# Search for an effective electron mass target among crystals that contain gallium

Problem: which of 13 crystals that contain gallium has an effective electron mass of 0.35 mₑ within 0.03 mₑ? The effective electron mass is calculated one candidate at a time with PBEsol in SIESTA 5.4.2. The table lists the band gap of each candidate as obtained in earlier calculations.

| candidate | band gap (eV) |
|---|---|
| YGaInN3 (Cm) | 1.78 |
| LaYGa2O6 (I-42m) | 3.67 |
| Ga2HgS4 (Ama2) | 0.66 |
| BeGaAgS3 (P-1) | 2.04 |
| Ga2CS (P3m1) | 1.15 |
| GaIn3P4 (P-43m) | 0.81 |
| Ga2CdSe4 (I-4) | 1.36 |
| Li4Al3GaO8 (C2) | 4.07 |
| NaGaS2 (I-42d) | 2.61 |
| GaIn2BiO6 (R3) | 1.63 |
| LuGaO3 (R3c) | 3.26 |
| MgGa2SnN4 (Pm) | 0.83 |
| ZrGa2PbO6 (R32) | 1.72 |

In earlier results for crystals that contain gallium, the effective electron mass mostly rises with the band gap: a larger band gap goes with a larger effective electron mass. The candidates are chosen accordingly.

1. The first run, on MgGa2SnN4, yields 0.12 mₑ.
2. The value is below the target, which calls for a larger band gap. YGaInN3, at 1.78 eV, gives 0.35 mₑ.

This crystal is the one sought, and the search ends after two runs.